Task: find the pressure at which the lattice parameter c of TiAl2Ag (P4/mmm) reached 3.7153 Å, within 0.0020 Å. Calculations were run with SevenNet-0 in SevenNet. Only the settings 0, 1.5, 3, 4.5 and 6 GPa were available for runs.

Started at 6 GPa. Result: 3.6690 Å. Result too low. Because pressure usually shortens the lattice parameters, the search moved to 3 GPa, which returned 3.6951 Å.

A linear estimate placed the target at about 0.7 GPa. The run was made at 0 GPa instead, as the nearest possible setting, and gave 3.7156 Å. At 0 GPa the value was 3.7156 Å, close enough to 3.7153 Å. The search ended after three runs.

Each run described above is listed here in the order it was done.

```
pressure (GPa)	c (Å)
6	3.6690
3	3.6951
0	3.7156
```